Search over biaxial strain in the (001) plane for a wanted Fermi velocity of Mo (bcc)

Calculations with RPBE in VASP determine the biaxial strain in the (001) plane that brings the Fermi velocity of Mo (bcc) to 7.776 ×10⁵ m/s within 0.010 ×10⁵ m/s. Prior structure relaxation: PBE. Calculations can be run at -0.75, 0, +0.75 and +1.5 % and at no other settings.

Starting at 0 %, the result is 7.864 ×10⁵ m/s. The result is too high, but a single run does not give the direction. At +1.5 %: 7.666 ×10⁵ m/s. A straight line through the last two results points to about +0.67 %. The nearest setting, +0.75 %, gives 7.777 ×10⁵ m/s. The search is complete after three runs, as this result lies within tolerance.